The search covers 11 crystals of space group P6_3mc, looking for a band gap of 4.13 eV within 0.10 eV. I calculated the band gap for one candidate at a time, with r2SCAN+rVV10 in the unnamed code.

The mean atomic mass of every candidate was known beforehand. Here it is:

| candidate | mean atomic mass (u) |
|---|---|
| LaN | 76.5 |
| CdF2 | 50.1 |
| MgS | 28.2 |
| LiBH4 | 3.6 |
| HfO2 | 70.2 |
| CdS | 72.2 |
| CdBr2 | 90.7 |
| SnO2 | 50.2 |
| PbI2 | 153.7 |
| MgSe | 51.6 |
| NaH | 12.0 |

The choice is guided by earlier results for crystals of space group P6_3mc: in those, a higher mean atomic mass mostly came with a smaller band gap.

I started with MgSe, which gives 3.33 eV. That is too low, so the next candidate should have a lower mean atomic mass: MgS, with a mean atomic mass of 28.2 u. It gives 4.12 eV. This crystal is the answer, since its result is within the tolerance of the target.